Problem: find the biaxial strain in the (001) plane for which the density of Al2Os (I4/mmm) is 10.006 g/cm³, within 0.020 g/cm³. Method: calculations with PBEsol, carried out in the unnamed code. Only the settings -1.6, -0.8, 0, +0.8 and +1.6 % are available for the runs, so the answer has to be one of these.

A first run is made at 0 %, and it gives 9.816 g/cm³. It is known that stretching a crystal usually lowers its density. Since the value so far is too low, this points the search toward -1.6 %, and that setting gives 10.015 g/cm³. No more runs are needed, since this result is within the tolerance of the target. If we interpolate between the runs, exactly 10.006 g/cm³ corresponds to about -1.528 %.